### Searching crystals of space group P6/mmm for a chosen density

Our task is to find a crystal. It should have a density of 9.82 g/cm³, within 0.30 g/cm³. The candidates are 10 crystals of space group P6/mmm, and we calculate them one by one with PBE+D3(BJ) in VASP 6.6.1. Here are the candidates with their mean atomic mass. These values are known in advance.

```
candidate  mean atomic mass (u)
CoSn                         89
LiB8                         10
CaC8                         15
ZrB2                         38
Hf                          178
SrC8                         20
NaP6                         30
HC2                           8
Ti                           48
Mo                           96
```

Earlier work on crystals of space group P6/mmm gives us a hint. If the mean atomic mass is higher, the density is mostly higher as well. We follow this hint when choosing.

We start with CaC8. The calculation gives 2.39 g/cm³.

The result is below what we want. We turn to CoSn, which has a higher mean atomic mass of 89 u. Its calculation gives 8.89 g/cm³.

By a straight line through the last two points, the target lies near 100 u in mean atomic mass. Mo (96 u) is nearest and gives 9.77 g/cm³.

This is the crystal we were looking for. The search stops here.